### Number of layers and the ionisation energy of SnS2 (CdI2 type)

The task is to find the number of layers that brings the ionisation energy of SnS2 (CdI2 type) to 6.774 eV. A deviation of up to 0.010 eV is accepted. We use LDA in GPAW. All structures were first relaxed with PBE+D3(BJ). The calculations here used those structures. We can compute results at 1, 2, 3 and 5 layers, and at no other setting.

First, a run at 1 layer. It gives 6.813 eV.

The search started from an extreme setting. That run gave a value that was too high. All remaining settings therefore lie on one side. The next choice was 2 layers, which gave 6.775 eV. The value falls within the tolerance. The search took two runs in all.